**Lattice parameter b of FeAs2 (Pnnm) versus share of As replaced by P: search for a target value**

For FeAs2 (Pnnm), the share of As replaced by P giving a lattice parameter b of 5.971 Å (within 0.003 Å) is determined by PET-OMat-S calculations in UPET 0.3.1. Runs can be made at 0, 6.25, 12.5 and 25 % and at no other settings.

The first run, at 12.5 %, gives 5.947 Å. This lies below the target. To find the direction, a second run is made at 0 %, which gives 5.969 Å. This satisfies the target within tolerance, and the search ends.